The question addressed here is which of 10 crystals of two elements has a transverse speed of sound of 3.25 km/s, within 0.07 km/s. The transverse speed of sound is calculated for one candidate at a time with optB88-vdW in CP2K.

Earlier calculations provide the mean nearest-neighbour distance of each candidate, as listed in the following table.

| candidate | mean nearest-neighbour distance (Å) |
|---|---|
| TaP (I4_1md) | 2.539 |
| ScPt3 (Cu3Au type) | 2.834 |
| TaN (NiAs type) | 2.235 |
| HfZn (CsCl type) | 2.861 |
| GeS (rock salt) | 2.755 |
| InN (rock salt) | 2.368 |
| AlAg3 (Cu3Au type) | 2.910 |
| ZnS (zinc blende) | 2.362 |
| SiGe (zinc blende) | 2.433 |
| MgS (rock salt) | 2.621 |

Among crystals of two elements, previous calculations indicate that a larger mean nearest-neighbour distance generally accompanies a lower transverse speed of sound. The search is directed accordingly.

For AlAg3, the first candidate, the transverse speed of sound is found to be 1.74 km/s.

Since the value falls short of the target, the search turns to a crystal with a smaller mean nearest-neighbour distance, namely TaP (2.539 Å). The result is 3.25 km/s.

This crystal is therefore the one sought, and the search concludes.